We want the lattice parameter a of Al5CuAg4 (P-6m2) to be 2.8876 Å, within 0.0020 Å. The question is which pressure gives this. Calculations with PBEsol in GPAW answer it. Calculations are available only at 0, 1.5, 3 and 4.5 GPa.

The first run is at 0 GPa. It gives 2.9015 Å.

The value so far is too high. We know that pressure usually shortens the lattice parameters. So the next setting is 3 GPa, on the side this points to. It gives 2.8746 Å.

Fit a straight line to the last two points. The target falls at about 1.6 GPa. So the next run is at 1.5 GPa. It gives 2.8878 Å.

That is within the tolerance, and no further run is needed.